A target change in volume per atom among hafnium-doped crystals that contain oxygen

Which of 11 hafnium-doped crystals that contain oxygen reaches a change in volume per atom of 2.3 %, within 0.1 %? We answer this with PBEsol in VASP 6.6.1, calculating one candidate at a time.

From earlier calculations, the distance to the site's neighbours of every candidate is known:

| candidate | crystal structure | defect | mean distance to neighbours (Å) |
|---|---|---|---|
| BaSrZrTiO6 | I-4 | Hf-doped, cell of 40 atoms | 2.0710 |
| NbPO5 | P4/nmm | Hf-doped, cell of 28 atoms | 2.0206 |
| BaSr2Ti3O9 | P-3m1 | Hf-doped, cell of 30 atoms | 2.0438 |
| MgTa2O6 | P4_2/mnm | Hf-doped, cell of 36 atoms | 2.0602 |
| NbAlO4 | C2/m | Hf-doped, cell of 36 atoms | 2.0627 |
| Ti3WO8 | Cmmm | Hf-doped, cell of 24 atoms | 2.0642 |
| LaYAl2O6 | R32 | Hf-doped, cell of 40 atoms | 2.1444 |
| Zr3TiO8 | I-42m | Hf-doped, cell of 48 atoms | 2.1761 |
| SrTiO3 | cubic perovskite | Hf-doped, cell of 35 atoms | 2.0324 |
| Sc2AlGaO6 | R3 | Hf-doped, cell of 40 atoms | 2.0861 |
| LiNbO3 | R-3 | Hf-doped, cell of 40 atoms | 2.0708 |

Earlier results for hafnium-doped crystals that contain oxygen show that those with a larger distance to the site's neighbours mostly have a smaller change in volume per atom. This guides the choice among the candidates. The first candidate is Hf-doped Zr3TiO8, with a change in volume per atom of -0.2 %. To raise the value, the next candidate is Hf-doped Ti3WO8, with a smaller distance to the site's neighbours of 2.0642 Å. It gives 2.2 %. That matches the target of 2.3 % within the tolerance, and the search ends after two runs.